**Step by step: choosing the share of P replaced by As for a wanted transverse speed of sound in MgP4 (P2_1/c)**

Suppose we need the transverse speed of sound of MgP4 (P2_1/c) to be 2.599 km/s, to within 0.020 km/s. At which share of P replaced by As does that happen? Calculations with PET-OMat-S in UPET can tell us. You cannot pick any value you like here. Runs are possible at 12.5, 50, 75 and 100 %, and at no other settings.

To begin, a run at 100 % yields 2.405 km/s. With the first run at the end of the range and its value too low, the settings on one side are all that is left. The run with 50 % gives 2.653 km/s. The runs at 50 % and 100 % enclose the target, so we try 75 % between them. The result is 2.599 km/s. Since this lies within the tolerance, no further runs are needed.